Finding the biaxial strain in the (001) plane that gives ZrTaC2 (P4/mmm) the wanted strain normal to the plane

At which biaxial strain in the (001) plane does the strain normal to the plane of ZrTaC2 (P4/mmm) reach -0.621 %, within 0.060 %? I answer this question with PBE calculations in VASP 6.6.1. For this question, I am limited to -1.6, -0.8, +0.8 and +1.6 %.

A run at -1.6 % comes first, and it yields 0.657 %. My result is too high at this point. Since a crystal that is stretched in a plane usually gets thinner across it, the next setting should be -0.8 %. It gives 0.310 %. If I draw a straight line through the last two results, it meets the target near +1.35 %. I run the closest available setting, +1.6 %, and obtain -0.598 %. The result is close enough to the target, so I end the search after three runs.